The question was at which biaxial strain in the (111) plane the density of Mo (bcc) reached 10.247 g/cm³, within 0.010 g/cm³. We answered it with spline MEAM calculations in LAMMPS. The answer had to come from runs at -2.25, -1.5, -0.75 and 0 %. Those were the only settings allowed.

The search began at 0 %, which gave 10.028 g/cm³. Stretching a crystal usually lowers its density. The value so far was too low, so this fixed the side to search. We ran -0.75 % and obtained 10.105 g/cm³.

We drew a straight line through the last two results. It hit the target near -2.13 %. We ran the closest setting, -2.25 %, and got 10.249 g/cm³. That fell within the tolerance. No further run was needed.